Among 11 crystals of space group R3m that contain phosphorus, which reaches a density of 4.768 g/cm³ to within 0.050 g/cm³? Calculations with the chgnet package at the CHGNet 0.3.0 level, one crystal at a time, decide it. Known values of the mean atomic mass for the candidates:

```
candidate	mean atomic mass (u)
Al8Sb4AsP3	54
In2SbP	96
In4AsP3	78
Ga5As4P	68
B5As2P2N	28
GaInP2	62
Ga2AsP	61
GaAlP2	40
Li2Zn2AsP	42
Ga2PN	46
Al3Ga4As6P	60
```

Among crystals of space group R3m that contain phosphorus, a higher mean atomic mass has mostly gone with a higher density in earlier results. The choice follows this.

The first candidate is Al3Ga4As6P, with a density of 4.298 g/cm³.

Since the value is too low, we pick In4AsP3 with its higher mean atomic mass (78 u) and obtain 4.790 g/cm³.

That matches 4.768 g/cm³ within tolerance, and this crystal is the one looked for, found after two runs.